**Setting the density of Ni3Si (Cu3Au type) by adjusting the pressure**

At which pressure does the density of Ni3Si (Cu3Au type) come to 8.51 g/cm³, within 0.02 g/cm³? This is determined here with PBEsol calculations carried out in VASP. Only the settings 0, 2.5, 5 and 10 GPa are available for the runs.

The initial run is made at 0 GPa and gives 8.18 g/cm³. So far the value is too low. Since pressure raises the density, the next setting should lie on the side that corrects this, and 5 GPa was chosen. It gave 8.34 g/cm³. A linear estimate from the last two points puts the target at roughly 10.3 GPa. The next run is therefore made at 10 GPa, the nearest available setting, and gives 8.50 g/cm³. With this result the target of 8.51 g/cm³ is met within the tolerance, and the search ends.

The following table gathers the runs described above and gives them in the order in which they were done.

| pressure (GPa) | density (g/cm³) |
|---|---|
| 0 | 8.18 |
| 5 | 8.34 |
| 10 | 8.50 |